To see where the mean nearest-neighbour distance of InAu2SnSb2 (R3m) comes to 2.839 Å within 0.002 Å, I varied the strain along [0001] under uniaxial stress and calculated each case with PET-OMAD-S in UPET. I can't choose the setting freely. The runs can be done at -1.5, -0.75, +0.75 and +1.5 % and at no other values.

I began with +0.75 %, which gave 2.855 Å. The last result was too high, and since stretching a crystal usually moves its atoms apart, -1.5 % was the sensible next setting. That run gave 2.828 Å. A linear estimate from the two latest runs gives about -0.58 %. The nearest available setting is -0.75 %, and there the result was 2.839 Å. Close enough to the target, so I stopped here.